A search among films that contain sulfur for a chosen electron affinity

This section describes a search among 11 films that contain sulfur for an electron affinity of 4.1 eV, allowing 0.1 eV. Candidates are calculated one at a time with HSE06@PBE in GPAW. These calculations start from structures relaxed with PBEsol, not with the method used for the properties themselves.

We begin from the band gap of the candidates, taken from earlier calculations and given in the table that follows.

| candidate | crystal structure | film | band gap (eV) |
|---|---|---|---|
| Hf3S2O4(101) | – | 9 Å, S at the surface | 3.608 |
| LiNbS3(11-20) | R-3 | 9.2 Å | 1.755 |
| MgS(001) | rock salt | 12.9 Å | 3.832 |
| CdHgS2(11-20) | R3m | 6.2 Å | 2.156 |
| AlGaS3(100) | C2/m | 7.6 Å | 1.802 |
| K3Na2Bi5S10(11-20) | – | 10 Å, Na at the surface | 1.732 |
| Zn2CdHgS4(11-20) | P3m1 | 5.9 Å | 3.023 |
| Zn2HgSeS2(100) | Imm2 | 5.9 Å | 2.651 |
| ZnGaPS(11-20) | R3m | 5.7 Å | 1.999 |
| Cd3TeSeS(010) | Cm | 4.3 Å | 2.821 |
| Li3AuS2(010) | Ibam | 11.2 Å | 2.807 |

We know from earlier results that, within films that contain sulfur, a larger band gap usually comes with a smaller electron affinity, and we let this guide the choice.

For ZnGaPS(11-20), the first candidate, the calculation yields 4.3 eV. Since the value is too high, we choose CdHgS2(11-20), which has a larger band gap of 2.156 eV. The calculation yields 4.1 eV. The result agrees with the target within the tolerance, so the search ends with this crystal.